The search covers 14 crystals with the zinc-blende structure for a density of 4.36 g/cm³, within 0.10 g/cm³. Each candidate is run separately with RPBE in VASP. The mean atomic mass of each candidate is already known:

<table>
<tr><th>candidate</th><th>mean atomic mass (u)</th></tr>
<tr><td>CdSe</td><td>95.69</td></tr>
<tr><td>MgS</td><td>28.18</td></tr>
<tr><td>GaSb</td><td>95.74</td></tr>
<tr><td>BAs</td><td>42.87</td></tr>
<tr><td>CdS</td><td>72.23</td></tr>
<tr><td>CdTe</td><td>120.00</td></tr>
<tr><td>SnTe</td><td>123.16</td></tr>
<tr><td>AlAs</td><td>50.95</td></tr>
<tr><td>BeS</td><td>20.54</td></tr>
<tr><td>BP</td><td>20.89</td></tr>
<tr><td>SiC</td><td>20.05</td></tr>
<tr><td>BN</td><td>12.41</td></tr>
<tr><td>CuI</td><td>95.22</td></tr>
<tr><td>AlN</td><td>20.49</td></tr>
</table>

Since a higher mean atomic mass has mostly meant a higher density for crystals with the zinc-blende structure in earlier results, the next candidate is picked by its mean atomic mass. First up is CdTe, at 5.25 g/cm³. The result is too high. Next comes CuI, whose mean atomic mass is lower (95.22 u). It gives 5.31 g/cm³. The result for CuI moved away from the target, against the rule of thumb, so mean atomic mass is not all that counts. The search goes on. To come down, the next choice is CdS, whose mean atomic mass of 72.23 u is lower. It gives 4.41 g/cm³. That matches the target of 4.36 g/cm³, so this is the crystal sought, found after three runs.